# Which share of Fe replaced by Ni gives Fe2B (I4/mcm) the wanted mean nearest-neighbour distance

For Fe2B (I4/mcm), the share of Fe replaced by Ni is varied until the mean nearest-neighbour distance reaches 2.1427 Å, within 0.0007 Å. Each value comes from PET-OMat-S in UPET 0.3.1. The calculations can be run at 0, 25, 50 and 75 % and at no other settings.

Starting at 75 %, the result is 2.1307 Å.

50 % is tried next and gives 2.1343 Å. It was the only direction left, because the first run used an extreme setting and its value was too low.

This moves toward the target without reaching it. Going on to 25 % gives 2.1426 Å.

This is within the tolerance, so the search ends.